Band gap of AlAs (zinc blende) as a function of shear strain between [001] and [110]

The aim was to find the shear strain between [001] and [110] that brings the band gap of AlAs (zinc blende) to 1.235 eV, within 0.010 eV. I calculated it with PBEsol+SOC in VASP 6.6.1. I can only run the calculation at the following settings: 0, +1.5, +3 and +4.5 %.

The first run, at +3 %, gives 1.124 eV.
Too low, but from one run alone I could not tell which way to move. A second run at 0 % gives 1.241 eV.
This is within the tolerance, so I ended the search here.
Interpolated between the runs, the value of exactly 1.235 eV lies at about +0.15 %.